To locate the pressure giving a lattice parameter a of 7.5828 Å (within 0.0100 Å) for ScAl2 (cubic Laves), a series of PET-OMat-S calculations was run in UPET 0.3.1. The grid of settings comprised 0, 3, 6 and 9 GPa only.

The search began at 3 GPa, where the value was 7.5073 Å. The result was too low. It is known that pressure usually shortens the lattice parameters. The search therefore moved to 0 GPa, and this run gave 7.5880 Å. This agreed with the target of 7.5828 Å within the tolerance, and no more runs were needed after two runs. An interpolation of the results indicated that exactly 7.5828 Å would be obtained at roughly 0.19 GPa.